**Finding a wanted transverse speed of sound within crystals that contain lanthanum**

Which of 12 crystals that contain lanthanum has a transverse speed of sound of 2.93 km/s, within 0.07 km/s? To answer this, PBEsol calculations in VASP were run for one candidate at a time. The table below records the volume per atom of each candidate, taken from earlier calculations.

```
candidate,structure,volume per atom (Å³)
LaOs2Si2,I4/mmm,17.5
La3MgO,Pm-3m,25.7
LaAl2Cu3O6,C2/m,12.1
La2AsP,P4/mmm,27.6
La2BrCl5,Pm,26.5
LaAlSi,I4_1md,22.2
La4P3Te,Pm-3m,28.2
LaLuAl2O6,Fm-3m,10.3
LaY3As4,Pm-3m,25.0
NaLaZr2O6,P4/mmm,13.8
NaLaTe2,R-3m,33.5
LaZnSi,P6_3/mmc,21.7
```

For crystals that contain lanthanum, earlier results indicated that the transverse speed of sound was mostly lower when the volume per atom was larger. Candidates were picked on that basis. The first candidate was LaAl2Cu3O6, with a calculated transverse speed of sound of 3.21 km/s. Above target, so the search moved to a larger volume per atom: NaLaZr2O6 (13.8 Å³) gave 3.82 km/s. Against expectation, NaLaZr2O6 moved the result away from the target, showing that the volume per atom did not account for everything. The search continued. Since the value exceeded the target, LaAlSi was chosen for its larger volume per atom of 22.2 Å³. Its result was 3.49 km/s. The result lay above the target. The next candidate, La2AsP, had a larger volume per atom (27.6 Å³) and gave 2.76 km/s. A linear estimate from the last two results placed the target near a volume per atom of 26.3 Å³. The closest candidate left was La2BrCl5, at 26.5 Å³, which gave 2.10 km/s. For La2BrCl5, the value went the wrong way despite the rule of thumb. The volume per atom alone did not decide the outcome, and the search went on. Since the value fell short of the target, LaY3As4 was chosen for its smaller volume per atom of 25.0 Å³. Its result was 2.93 km/s. This crystal met the target, so the search stopped here.